Calculations with PET-OMat-S+D3(BJ) in UPET 0.3.1 are used to find the biaxial strain in the (001) plane that gives Mg2CdO3 (Immm) a volume per atom of 11.3 Å³, with a tolerance of 0.1 Å³. Runs are available at -3, -1.5, 0, +1.5 and +3 % and at no intermediate or further settings.

Starting at 0 %, the calculated value is 10.8 Å³.

It is known that stretching a crystal usually gives it more volume. With the current value too low, this points to +3 % as the next setting. The run gave 11.3 Å³.

At +3 %, the result of 11.3 Å³ meets the target of 11.3 Å³. In total two runs were needed.